We want to find the pressure at which Rb5ICl4 (P4/mmm) has a band gap of 4.17 eV, give or take 0.01 eV. To do so, we run calculations with PBE+D2 in Quantum ESPRESSO. These calculations start from structures that had already been relaxed, using PBE rather than the method applied here. Only the following settings can be computed: 0, 0.5, 1 and 1.5 GPa.

At 0 GPa, the starting point, the result is 3.88 eV. The first run already used a setting at one end of the available range, and its result came out too low. That leaves only settings on one side to try, so the next run uses 0.5 GPa. It gives 4.00 eV. The last two points, joined by a straight line, suggest about 1.21 GPa. So the next run is at 1 GPa, the nearest setting, with a result of 4.09 eV. Drawing a straight line through the two most recent results points to about 1.44 GPa. We take the closest setting, 1.5 GPa, and get 4.17 eV. That result lies within the tolerance, and the search ends here, after four runs.